The task is to find a crystal with a work function of 4.85 eV among 9 films that contain copper. A result within 0.02 eV counts. We run PBEsol in VASP 6.6.1, one candidate at a time.

Before we start, here is the mean nearest-neighbour distance of each candidate, taken from earlier calculations.

| candidate | crystal structure | film | mean nearest-neighbour distance (Å) |
|---|---|---|---|
| ZnNi2Cu(110) | Heusler | 4.0 Å | 2.4044 |
| Cu5Au2(100) | C2/m | 8.7 Å | 2.5262 |
| Zr2CuPt(110) | P4/mmm | 7.0 Å | 2.7652 |
| AlCuAg(100) | C2/m | 13.1 Å | 2.6424 |
| CuAuSn2(010) | Imm2 | 5.2 Å | 2.6396 |
| TiCuRuW(110) | P4mm | 8.8 Å | 2.5262 |
| InCuAg2(11-20) | P3m1 | 7.4 Å | 2.6379 |
| CoNiCu(11-20) | P3m1 | 4.9 Å | 2.3643 |
| CuAu(110) | – | 10 Å, Au at the surface | 2.6371 |

For films that contain copper, past results show a trend. When the mean nearest-neighbour distance is larger, the work function is mostly smaller. We let this guide the search.

Our first calculation is for TiCuRuW(110). It gives 4.65 eV.

To bring the value up, the next candidate has a smaller mean nearest-neighbour distance: ZnNi2Cu(110) (2.4044 Å). The result is 4.83 eV.

So this is the crystal that matches the target of 4.85 eV. The search ends.